We search 8 crystals that contain carbon for a shear modulus of 129.0 GPa. The tolerance is 7.0 GPa. Candidates are calculated one at a time with PW91 in SIESTA 5.4.2. For each candidate, earlier calculations provide the formation energy. These values are collected below.

| candidate | formation energy (eV/atom) |
|---|---|
| Ge2SnC (P-6m2) | 0.5185 |
| Ge5C3 (P-43m) | 0.6527 |
| Si2PbC3 (P3m1) | 0.5809 |
| TiWCN (R3m) | -0.8420 |
| Ge2PbC (P-6m2) | 0.6836 |
| Si2SnC3 (P3m1) | 0.2698 |
| TaNbC2 (P4/mmm) | -0.6855 |
| TaVC2 (P4/mmm) | -0.5875 |

For crystals that contain carbon, formation energy and shear modulus tend to move in opposite directions. A higher formation energy mostly means a lower shear modulus. This trend steers the search.

1. The first candidate is Ge5C3. Its shear modulus comes out as 91.4 GPa.
2. The last result is too low. So the next candidate has a lower formation energy: Si2SnC3, at 0.2698 eV/atom. It gives 133.1 GPa.

That crystal meets the target of 129.0 GPa. The search ends after two runs.